The target is a basal-plane lattice thermal conductivity at 300 K of 59 W/(m K) (within 1 W/(m K)) for Be4Te3Se (P-4m2). Calculations with r2SCAN in VASP 6.6.1 locate the required pressure. Within this study, simulations are restricted to 0, 2, 4 and 6 GPa.

Starting from 0 GPa, the result is 45 W/(m K). Here the first setting, taken from one end of the range, gave too low a result. Consequently, the search moves to 4 GPa, which gives 59 W/(m K). After two runs, 4 GPa is found to give 59 W/(m K), which meets the target of 59 W/(m K).